Screening of crystals that contain gallium by band gap

To identify which of 14 crystals that contain gallium had a band gap of 0.409 eV within 0.100 eV, the candidates were calculated individually with LAK in VASP. These calculations were performed on structures relaxed in advance with PBEsol. Values of the mean atomic mass, already known for every candidate, are given in the table below.

```
candidate     structure  mean atomic mass (u)
Ga2InSb2P          Imm2                    88
Al3GaO6             R32                    25
VGa3              Pm-3n                    65
ZnGa2O4          spinel                    38
Ga6SbAsP4            Pm                    62
AlGa3As2P2           Pm                    56
Ga2Sb2Te4SeS       Imm2                   100
AlGa3Cu4O8        P-3m1                    39
AlGa2As3           P3m1                    65
GaInAs2            P3m1                    84
Ga3Bi2Sb           P3m1                   125
GaB2PN2            P3m1                    25
GaBSbN              R3m                    54
Y2GaN3             P3m1                    48
```

For crystals that contain gallium, previous results indicated that the mean atomic mass and the band gap mostly moved in opposite directions, those with a higher mean atomic mass having a smaller band gap. This informed the selection.

1. The first calculation, for ZnGa2O4, yielded 3.449 eV.
2. As the value exceeded the target, the next candidate was Ga2InSb2P, whose mean atomic mass was higher at 88 u. The result was 0.359 eV.

The crystal was therefore the one sought, and the search concluded.